## Pressure required for a given lattice parameter b of GaBSbN (Pmm2)

For GaBSbN (Pmm2), the pressure was sought at which the lattice parameter b equals 3.00 Å to within 0.01 Å, using VASP with rev-vdW-DF2. Runs can be carried out at 0, 1.5, 3 and 6 GPa and at no other settings.

The search was started at 0 GPa, where a value of 3.20 Å was obtained. As the result is too high and pressure usually shortens the lattice parameters, the search was moved accordingly. With 3 GPa, 3.08 Å was obtained. Joining the last two results by a straight line puts the target at roughly 5.0 GPa. At 6 GPa, the nearest available setting, the result was 3.00 Å. The required value of 3.00 Å is reproduced within the tolerance. No further settings were tried.

The following table collects every run described in this section, ordered as they were made.

| pressure (GPa) | b (Å) |
|---|---|
| 0 | 3.20 |
| 3 | 3.08 |
| 6 | 3.00 |